Using PET-MAD-S 1.6 in UPET, we search for the biaxial strain in the (010) plane at which the volume per atom of Zn3Pt3Sn2 (Pmm2) equals 17.226 Å³ within 0.020 Å³. Only the settings -2, -1, 0, +1 and +2 % are available for runs.

The first result, at 0 %, is 17.122 Å³. The value so far is too low. Since stretching a crystal usually gives it more volume, the next run used +2 %, which gave 17.379 Å³.

A straight line through the last two results meets the target at about +0.8 %, so we run at the nearest available setting, +1 %, and get 17.233 Å³. The target, 17.226 Å³, is met within tolerance. Search complete.